## Search over pressure for a chosen mean nearest-neighbour distance of Ge2SiN4 (Cc)

This search looks for the pressure that brings the mean nearest-neighbour distance of Ge2SiN4 (Cc) to 1.7754 Å, to within 0.0020 Å, using PBEsol calculations in GPAW. Runs are available only at the following settings: 0, 4, 8 and 16 GPa.

A first calculation at 0 GPa gives 1.7888 Å.

It is known that pressure usually brings the atoms closer together. As the value so far is too high, 4 GPa is the appropriate next setting. It yields 1.7803 Å.

The linear estimate from the last two runs is about 6.3 GPa. The run at 8 GPa, the closest available setting, gives 1.7725 Å.

Between 4 GPa and 8 GPa the result passes the target of 1.7754 Å, but both values stay outside the tolerance and no further setting is available. The best result is 1.7725 Å, at 8 GPa. A straight line through the two results reaches the target at about 6.5 GPa.